Target: a formation energy of −0.707 eV/atom, within 0.090 eV/atom, among 9 crystals that contain aluminium. Candidates are computed one by one using PBEsol in VASP 6.6.1.

Each candidate's mean nearest-neighbour distance, from earlier calculations:

```
candidate     structure  mean nearest-neighbour distance (Å)
ZnAl4CuO8         F-43m                                1.920
BaSrNbAlO6        F-43m                                2.110
SrAlPt            P-6m2                                2.766
Hf4Al3C6       P6_3/mmc                                2.142
YScAlInN4            Pm                                2.227
AlGaMo4C2         P-6m2                                2.266
Al2In2SbAs3        Pmm2                                2.544
AlW2C              R-3m                                2.301
Al2In2SbAsP2         Pm                                2.464
```

Following earlier results for crystals that contain aluminium, in which a larger mean nearest-neighbour distance mostly came with a higher formation energy, the choice is made accordingly.

The first candidate is Al2In2SbAs3, with a formation energy of −0.231 eV/atom.

Above the target, hence Al2In2SbAsP2 next, whose mean nearest-neighbour distance of 2.464 Å is smaller. Result: −0.235 eV/atom.

Too high. Next is AlW2C, with the smaller mean nearest-neighbour distance of 2.301 Å, giving 0.017 eV/atom.

The result for AlW2C moved away from the target, against the rule of thumb, so the mean nearest-neighbour distance is not all that counts. The search continues. Since the value is too high, we pick Hf4Al3C6 with its smaller mean nearest-neighbour distance (2.142 Å) and obtain −0.704 eV/atom.

This lies close enough to the target of −0.707 eV/atom, which makes this crystal the answer.